Finding the pressure at which AlRh (CsCl type) reaches a given density

To find the pressure that gives AlRh (CsCl type) a density of 8.23 g/cm³ within 0.02 g/cm³, I ran PBE calculations in CP2K 2026.2. The setup allows runs at 0, 2.5, 5, 7.5 and 10 GPa and at no other settings.

Starting at 0 GPa gives 7.94 g/cm³. The value so far is too low. Since pressure raises the density, the next run was 5 GPa, which gave 8.14 g/cm³. The last two runs give a linear estimate of about 7.2 GPa. The next run is at 7.5 GPa, the nearest setting, and gives 8.23 g/cm³. At 7.5 GPa the result, 8.23 g/cm³, meets the target of 8.23 g/cm³. That took three runs.